# A search of crystals of space group R3m that contain carbon for a given elastic constant C44

Out of 10 crystals of space group R3m that contain carbon, I looked for one with an elastic constant C44 of 126 GPa, within 5 GPa. Each candidate was calculated in turn using PET-OMat-S in UPET.

For each of the candidates, the formation energy is known from previous calculations. These values are given below.

| candidate | formation energy (eV/atom) |
|---|---|
| HfMoSiC | -0.39 |
| Ta2GaC | -0.54 |
| VGaGeC | 0.45 |
| HfCrSiC | -0.32 |
| Zn2Ga2C3 | 0.80 |
| Ti4MoCN4 | -1.37 |
| ZnSiCS | -0.16 |
| TaWSiC | -0.13 |
| Zr2Hf2CN3 | -1.63 |
| HfWSiC | -0.30 |

For crystals of space group R3m that contain carbon, earlier results suggest that a higher formation energy usually goes with a lower elastic constant C44. This trend helped to decide which candidate to try next. The search started with HfMoSiC, giving an elastic constant C44 of 24 GPa. The result falls short of the target, so Zr2Hf2CN3 was chosen for its lower formation energy (-1.63 eV/atom). It gives 160 GPa. Based on a straight line through the last two results, the formation energy needed is about -1.32 eV/atom. The closest remaining candidate is Ti4MoCN4 (-1.37 eV/atom), giving 151 GPa. The last two results give a linear estimate of about -0.65 eV/atom for the formation energy. Among those left, Ta2GaC comes nearest at -0.54 eV/atom, and its result is 124 GPa. This lies close enough to the target of 126 GPa, so the search ended with this crystal after four runs.